# Determination of the pressure that sets the mean nearest-neighbour distance of Sc2AlInN4 (Cm)

Target: a mean nearest-neighbour distance of 2.168 Å for Sc2AlInN4 (Cm), within 0.002 Å. Parameter: pressure. Method: PBE in the unnamed code. Runs are limited to 0, 2.5, 5 and 10 GPa.

A first calculation at 0 GPa yields 2.171 Å.
So far the value is too high. It is known that pressure usually brings the atoms closer together. The next setting is therefore 5 GPa, which gives 2.155 Å.
With the target between the values at 0 GPa and 5 GPa, the next setting is 2.5 GPa. The result is 2.163 Å.
No setting satisfies the tolerance. The neighbouring settings 0 GPa and 2.5 GPa bracket the target of 2.168 Å, and of these 0 GPa comes closest, with 2.171 Å. Interpolating linearly between them places 2.168 Å at about 0.9 GPa.